Our goal is a band gap of 1.531 eV, within 0.060 eV, and the candidates are 13 crystals that contain phosphorus. Each is calculated separately with revPBE using PySCF. The structures used here were not relaxed with the same method but had been relaxed beforehand with PBEsol.

Each candidate's mean atomic mass, known beforehand, appears in the table that follows.

```
candidate	structure	mean atomic mass (u)
GaAlP2	Pmc2_1	39.7
WP2	Cmc2_1	81.9
K10Au2AsP3	P3m1	59.5
Mo2As3P	Cm	74.6
CdP2	I4_122	58.1
AlGa2P3	P3m1	43.2
MoAsP	Cm	67.3
In2AsP	R3m	83.9
In4AsP3	P-43m	78.4
Al2In2As3P	Pm	67.4
K5AuP2	P6_3/mmc	56.8
MoP2	C2/m	52.6
In4As3P	Pm	89.4
```

Since earlier results for crystals that contain phosphorus show that a higher mean atomic mass mostly goes with a smaller band gap, the mean atomic mass of each candidate serves as a guide in choosing which one to try. We start with MoAsP, for which the calculation gives 0.000 eV. The result falls short of the target. We therefore choose GaAlP2, with its lower mean atomic mass of 39.7 u, and the calculation gives 1.544 eV. This is within the tolerance around the target of 1.531 eV, so the crystal sought has been found.